VASP calculations with PBEsol guide the search. The target is an in-plane stress of -2.0 GPa for CdCu2SnO4 (C2/m), within 0.4 GPa. We vary the biaxial strain in the (001) plane. The runs exist for -2, -1, +1 and +2 %, and for no other settings.

We begin with +2 %. This gives 4.3 GPa. Our current result is too high. Because more stretching needs more tensile stress, we choose +1 % next. That run gives 2.2 GPa. The last two runs give a linear estimate of about -1.0 %. We choose -1 %, the closest setting, and find -2.2 GPa. This is close enough. We end the search here.